At which biaxial strain in the (001) plane does the density of Sc3InN4 (C2/m) come to 5.677 g/cm³, within 0.010 g/cm³? I settle this with PET-MAD-S 1.6 calculations in UPET 0.3.1. The protocol allows runs at -3, -2, -1 and 0 % and at no other settings.

Run 1 is at 0 %. It gives 5.447 g/cm³. The result so far is too low. Since stretching a crystal usually lowers its density, I move to −2 %, which gives 5.602 g/cm³.

Drawing a straight line through the last two runs puts the target at roughly −3.0 %. I take −3 %, the nearest available, and get 5.682 g/cm³. That meets the target of 5.677 g/cm³ within the tolerance, and the search ends after three runs.